This search concerns 10 crystals of three elements, of which one with a minimum direct gap within 0.100 eV of 1.816 eV is to be found. Each candidate is evaluated separately in VASP with HLE16. The crystal structures used here had previously been relaxed with r2SCAN+D3(BJ). The candidates and their previously known mean atomic masses are as follows.

```
candidate  structure  mean atomic mass (u)
GaH2N           P3m1                 21.44
AlH2N           P3m1                 10.75
AlIn7Se8          Cm                 91.41
H8SeC13         P2/c                 11.05
AlIn7Te8          Cm                115.72
TeH8C13         P2/c                 13.26
H8C13S          P2/c                  8.92
H8C13O          P2/c                  8.19
AlIn7S8           Cm                 67.95
InH2N           P3m1                 32.71
```

In earlier results for crystals of three elements, the mean atomic mass and the minimum direct gap mostly move in opposite directions: a higher mean atomic mass goes with a smaller minimum direct gap. This trend is used in selecting the next candidate. Starting with AlIn7Te8, a value of 1.012 eV was obtained. As the last result is too low, AlIn7S8, with a lower mean atomic mass (67.95 u), was calculated next and gave 1.755 eV. The result lies within the tolerance, and the crystal is taken as the one that was looked for.